Using SIESTA with LDA, I determine at which strain along [1-100] under uniaxial stress the transverse strain of Ga3InS4 (P3m1) is 0.42 %, to within 0.08 %. I can run the calculations only at the following settings: -3, -1.5, +1.5 and +3 %.

The first run, at -3 %, gives 0.80 %. The last run left the value too high. Given that a crystal that is stretched in one direction usually shrinks across it, the next setting should be +1.5 %. With it I get -0.40 %. A straight line through the last two runs reaches the target at about -1.6 %. The nearest available setting is -1.5 %, which gives 0.40 %. This is within the tolerance, so I stop here.